# Finding the biaxial strain in the (010) plane that gives Si3Sn (Fmm2) a target mean nearest-neighbour distance

Aim: find the biaxial strain in the (010) plane at which Si3Sn (Fmm2) has a mean nearest-neighbour distance of 2.4025 Å, within 0.0010 Å, using PBEsol in VASP. We can run at -1.5, -0.75, 0, +0.75 and +1.5 % only.

The first run, at +0.75 %, gives 2.4204 Å. The current result is too high. This points to 0 %, because stretching a crystal usually moves its atoms apart, and the run at 0 % gives 2.4147 Å.

The linear estimate from the last two runs is about -1.61 %, so the next run is at -1.5 %, the nearest setting: 2.4029 Å. This meets the target of 2.4025 Å within tolerance, and no further runs are needed.